The aim is to find the pressure at which LiRh2As (Heusler) has a volume per atom of 12.339 Å³, to within 0.040 Å³. I use optB88-vdW in VASP 6.6.1. Runs are available at 0, 3, 6 and 12 GPa and at no other settings.

I start at 0 GPa and obtain 13.140 Å³. The value so far is too high. Since pressure lowers the volume per atom, I moved to 6 GPa, which gives 12.706 Å³. A linear estimate from the two latest runs gives about 11.1 GPa. The closest setting I can use is 12 GPa. It gives 12.343 Å³. The value is close enough to 12.339 Å³, so I end the search after three runs.